Search over the pressure for a target band gap of Y2GaInO6 (R3)

Calculations with PBE0@PBE in GPAW were used to establish the pressure at which Y2GaInO6 (R3) attained a band gap of 5.432 eV, with a tolerance of 0.020 eV. All crystal structures had been relaxed with r2SCAN before these calculations. The grid of settings comprised 0, 4, 8, 12 and 16 GPa only.

Starting at 0 GPa, we obtained 5.224 eV. The starting run was made at the end of the available range, and its value was too low. Only settings on one side were left, and 4 GPa was tried next. It gave 5.346 eV. According to a linear estimate based on the last two runs, the target lay at about 6.8 GPa. The next run was therefore made at 8 GPa, giving 5.445 eV. This lay close enough to the target of 5.432 eV, and the search stopped after three runs.

In the order of execution, the runs described in this section were as follows.

| pressure (GPa) | band gap (eV) |
|---|---|
| 0 | 5.224 |
| 4 | 5.346 |
| 8 | 5.445 |